Which of 9 crystals of two elements has a minimum direct gap of 8.402 eV within 0.200 eV? The minimum direct gap is calculated with PBE0 in VASP 6.6.1, one candidate at a time. Prior to these calculations, the structures were relaxed with PBEsol.

For all candidates, the mean atomic mass is known beforehand and listed below.

```
candidate    structure  mean atomic mass (u)
Hf3N4            Fd-3m                    84
TiO2            P3_121                    27
SiO2             I-42d                    20
Sb2O3             Pccn                    58
NaI          rock salt                    75
SnO2          P4_2/mnm                    50
Si3Ge5            P3m1                    56
ZnSe       zinc blende                    72
InSb          wurtzite                   118
```

For crystals of two elements, earlier results indicate that the minimum direct gap is mostly smaller where the mean atomic mass is higher. This guides the choice.

The first candidate, Si3Ge5, gives 1.715 eV.

Since the result is too low, we turn to a lower mean atomic mass and take SiO2 (20 u). It gives 8.375 eV.

This crystal matches the target of 8.402 eV within tolerance and is the one sought, found after two runs.